Goal: an in-plane stress of 3.440 GPa (tolerance 0.700 GPa) for SrRuO3 (I4/mcm), by adjusting the biaxial strain in the (001) plane. Method: PBE in GPAW. My runs are restricted to a fixed set of settings, namely -2.4, -1.2, +1.2 and +2.4 %.

I started at -2.4 % and obtained -7.135 GPa.

So far the result is too low. It is known that more stretching needs more tensile stress. On that basis I continued with -1.2 %, which gave -3.487 GPa.

A straight line through the last two runs reaches the target at about +1.1 %. The nearest available setting is +1.2 %, which gave 3.183 GPa.

The result lies within the tolerance of the target, so no further runs are needed.

The table below lists all runs described above in the order in which I made them.

```
strain (%)	in-plane stress (GPa)
-2.4	-7.135
-1.2	-3.487
1.2	3.183
```